We wish to determine the biaxial strain in its plane for which NbSe2 (single layer) has a work function of 5.594 eV, allowing a tolerance of 0.005 eV. Each trial is a calculation with PBE, carried out in GPAW. Runs may be carried out at 0, +1.2, +2.4 and +3.6 %, and at no other settings.

We begin at 0 %, which yields 5.521 eV. The first run was placed at one end of the range of settings, and its result came out too low. Only settings on one side are left to try, so the search moves to +1.2 %, which gives 5.560 eV. Drawing a straight line through the two most recent points, we expect the target at roughly +2.2 %. The closest setting we can use is +2.4 %. It gives 5.596 eV. The result therefore meets the target within the tolerance. In total, three runs were needed.